## Finding the strain along [1-100] under uniaxial stress that gives Sc2AlGaO6 (P-6m2) the wanted volume per atom

In this exercise, the strain along [1-100] under uniaxial stress is varied until the volume per atom of Sc2AlGaO6 (P-6m2) lies within 0.01 Å³ of 10.74 Å³. The volume per atom is calculated with r2SCAN in VASP. You may choose from -2.25, -1.5, -0.75 and 0 %, and no other settings are possible.

The first run, at −0.75 %, gives 10.71 Å³. So far the result is too low, and it is known that stretching a crystal usually gives it more volume. The search therefore continues with 0 % and obtains 10.74 Å³. That is close enough to 10.74 Å³ to lie within the tolerance, so the search stops after two runs.